This search determined the pressure at which the basal-plane thermal expansion coefficient at 300 K of AlH3 (R-3c) equalled 5.0 ×10⁻⁶/K within 0.3 ×10⁻⁶/K, using LDA in VASP 6.6.1. Calculations could be carried out only at 0, 1.5, 3, 4.5 and 6 GPa.

The run at 0 GPa came first and gave 10.2 ×10⁻⁶/K. The value from the first run was too high, and that run had already used a setting at the limit of the range. This left settings on one side only. The run with 1.5 GPa gave 8.3 ×10⁻⁶/K.

From the last two runs, a linear estimate placed the target at roughly 4.1 GPa. The nearest setting available was 4.5 GPa, which gave 5.9 ×10⁻⁶/K. The straight line through the two most recent results crossed the target near 5.6 GPa. At 6 GPa, the nearest available setting, the result was 5.1 ×10⁻⁶/K. This was within the tolerance, and the search ended.